This page records a search for the share of Ga replaced by In at which the density of Ga5As3P2 (Imm2) comes to 5.003 g/cm³, with a tolerance of 0.020 g/cm³. All runs use PBE+D3(BJ) in CP2K 2026.2. Only the settings 0, 40, 60, 80 and 100 % are available for runs.

The search begins with a run at 60 %, giving 5.075 g/cm³. Too high, then, and with one run there is no telling which direction helps. A run at 100 % follows and yields 5.180 g/cm³. From a straight line through the last two runs, the target should lie near 33 %. A run at 40 %, the nearest setting on offer, gives 5.007 g/cm³. That is close enough to the target of 5.003 g/cm³, and the search stops after three runs.